### Finding the biaxial strain in the (001) plane that gives ScInN2 (C2/m) a chosen minimum direct gap

Using PBEsol in VASP, we determine the biaxial strain in the (001) plane at which ScInN2 (C2/m) attains a minimum direct gap of 1.226 eV, to within 0.002 eV. We compute this quantity only at -1.6, -0.8, 0, +0.8 and +1.6 %.

Starting at +0.8 %, we obtain a value of 1.135 eV. This is too low, and a single run does not show which way to go, so we add a second run at +1.6 %, which gives 1.009 eV. A linear estimate from the last two runs puts the target near +0.22 %, so we run at 0 %, the closest available setting, and obtain 1.187 eV. This moves toward the target without reaching it. A further step to -1.6 % gives 1.231 eV. Since the results at -1.6 % and 0 % bracket the target, we choose -0.8 %, between them, and obtain 1.226 eV. This result lies within the tolerance, and the search ends.